**Matching a required density within a set of crystals of three elements**

Using PBE in VASP, the density is calculated for one candidate after another, in order to find which of 17 crystals of three elements reaches 4.44 g/cm³ within 0.10 g/cm³.

The mean atomic mass is known for every candidate and is given in the following table.

```
candidate          mean atomic mass (u)
CrNCl (P-6m2)                     33.82
Ga2PdTe2 (P4mm)                  100.21
Zr3TiSi8 (Amm2)                   45.52
Y3AlN4 (P-43m)                    43.72
HoHgF4 (Cmmm)                     73.59
Be2SeO4 (I-4)                     23.00
ScTiSe (P-6m2)                    57.26
Al3InSb4 (P1)                     85.35
SrRuN2 (P4/mmm)                   54.18
Ti2SeS (P6_3/mmc)                 51.69
NbMo3Te8 (P-3m1)                 116.80
Sr3Ta2O (P6/mmm)                 106.79
ScZr2F3 (P31m)                    47.40
H11NO4 (P1)                        5.57
Zr2Si2C (P-4m2)                   50.13
GaInAs2 (P-4m2)                   83.60
Sn2SeS3 (I4/mmm)                  68.76
```

Earlier results for crystals of three elements show that those with a higher mean atomic mass mostly have a higher density. This guides the choice of candidates.

The first candidate is Ga2PdTe2, whose density comes out as 5.48 g/cm³. The value is too high. Taking GaInAs2 next, whose mean atomic mass is 83.60 u and thus lower, gives 5.22 g/cm³. A straight line through the last two results puts the target at a mean atomic mass of about 33.77 u. Of the crystals left, CrNCl comes nearest, with 33.82 u. It gives 4.01 g/cm³. The last two results suggest, by a linear estimate, a mean atomic mass of about 51.51 u. Ti2SeS is closest among those left, at 51.69 u. It yields 5.20 g/cm³. The last two results, joined by a straight line, point to a mean atomic mass of about 40.28 u. The nearest candidate left is Y3AlN4 (43.72 u), which gives 4.49 g/cm³. The result matches the target of 4.44 g/cm³ within the tolerance, so this crystal is the one looked for, found after five runs.